## Finding a target minimum optical phonon frequency among crystals that contain tin

This entry searches 13 crystals that contain tin for a minimum optical phonon frequency of 102.9 cm⁻¹, within 4.0 cm⁻¹. Each candidate is calculated in turn with LDA in GPAW.

Earlier calculations provide these values of the volume per atom:

```
candidate,volume per atom (Å³)
Si6SnPb (P-42m),23.2
TiCo2Sn (Heusler),13.1
SiGeSn2 (Pmm2),26.8
CuAgSn (I4/mmm),17.2
NiCuSn (I4/mmm),13.9
LiMgPdSn (F-43m),16.0
Li2ZnSnS4 (I-42m),20.0
Li2AgSn (Heusler),15.8
KSnP (P6_3mc),27.5
MgCuPdSn (F-43m),15.6
SnPb2TeSe2 (I4/mmm),28.2
YPt2Sn (Heusler),18.5
SnPbSe2 (R-3m),26.4
```

Within crystals that contain tin, the minimum optical phonon frequency is mostly lower where the volume per atom is larger. Earlier results show this trend. It guides which candidate comes next.

Starting with MgCuPdSn gives 93.8 cm⁻¹. This is too low. A crystal with a smaller volume per atom is next: NiCuSn, with 13.9 Å³. It gives 100.8 cm⁻¹. The search ends with this crystal, after two runs. Its result is within the tolerance.